This memo tracks a search on TaCrMoC3 (P3m1). The biaxial strain in the (0001) plane is varied until the density is 10.059 g/cm³ within 0.020 g/cm³. All runs use PBE in the unnamed plane-wave code. We can run at -2, -1, 0, +1 and +2 % and at no other setting.

Run 1 at -2 % gives 10.176 g/cm³. Current result: too high. From physics, stretching a crystal usually lowers its density. So the search moves to -1 %. Result: 10.062 g/cm³. That meets the target of 10.059 g/cm³ within the tolerance. No further runs are needed.